**Screening crystals of four elements for a wanted effective electron mass**

Goal: find, among 10 crystals of four elements, a crystal whose effective electron mass is 0.365 mₑ give or take 0.030 mₑ. Method: LDA, code: GPAW with local orbitals, one crystal per run. The crystal structures were relaxed beforehand with PBE+D3(BJ), not with the method used for these values. Earlier calculations give the minimum direct gap for each candidate, as listed below.

| candidate | structure | minimum direct gap (eV) |
|---|---|---|
| WMoTeS3 | P3m1 | 1.254 |
| W3MoSe2S6 | Cm | 1.444 |
| BiAsTeSe2 | R3m | 0.375 |
| AgSbBr2F2 | Pmn2_1 | 1.695 |
| LiSbBr2F2 | Pmn2_1 | 2.713 |
| ZrHfSn2S8 | P3m1 | 1.457 |
| Al4Te2SeS | Cm | 1.089 |
| Ga4Te2SeS | Cm | 0.429 |
| WMoSe2S2 | P-6m2 | 1.165 |
| YPbPI2 | P-6m2 | 0.740 |

For crystals of four elements, earlier results show an effective electron mass that is mostly larger where the minimum direct gap is larger. We let this guide which candidate to try.

First up is ZrHfSn2S8, with a result of 0.562 mₑ. Too high. The next candidate is Al4Te2SeS, with a smaller minimum direct gap of 1.089 eV, and it gives 0.339 mₑ. This is within the tolerance, so the search ends with this crystal after two runs.